Using SIESTA with PBE, we determined which biaxial strain in the (0001) plane brings the mean nearest-neighbour distance of Ag (hcp) to 2.874 Å, allowing a deviation of 0.005 Å. Runs are available at -3.6, -2.4, -1.2 and 0 % and at no other settings.

The initial setting of 0 % results in 2.947 Å.

Because stretching a crystal usually moves its atoms apart, a result that is too high points towards -1.2 %. The calculation at that setting gives 2.911 Å.

A straight line through the last two runs reaches the target at about -2.4 %. The nearest available setting is -2.4 %, which gives 2.876 Å.

With the target of 2.874 Å now matched within the tolerance, the search ends after three runs.